The task is to find, among 13 crystals of space group I4/mmm, a crystal whose mean nearest-neighbour distance lies within 0.0300 Å of 2.0091 Å. Candidates are calculated one after the other with SevenNet-l3i5 in SevenNet.

The table below gives the known mean atomic mass of each candidate.

\begin{tabular}{lr}
\hline
candidate & mean atomic mass (u) \\
\hline
MgInNi2 & 64.13 \\
LiTlPd2 & 106.04 \\
Pb4Sb2O & 155.47 \\
K4TaBiSb2O12 & 49.09 \\
Ca2SnO4 & 37.55 \\
Mg2Al5 & 26.22 \\
Ta3NbC4 & 85.47 \\
Zr2HfN3 & 67.16 \\
NaLi4F5 & 14.57 \\
MoSi2 & 50.71 \\
Sn2Pb3O7 & 80.92 \\
La2ScO2 & 70.95 \\
Hf2Cd & 156.46 \\
\hline
\end{tabular}

For crystals of space group I4/mmm, earlier results indicate that the mean atomic mass and the mean nearest-neighbour distance tend to rise together: a higher mean atomic mass mostly means a larger mean nearest-neighbour distance. The choice of candidates follows this.

La2ScO2 is calculated first. Its mean nearest-neighbour distance is 2.7261 Å. With the value too high, a candidate with a lower mean atomic mass follows. NaLi4F5, whose mean atomic mass is 14.57 u, gives 2.0078 Å. This crystal is the one that was looked for, and the search ends after two runs.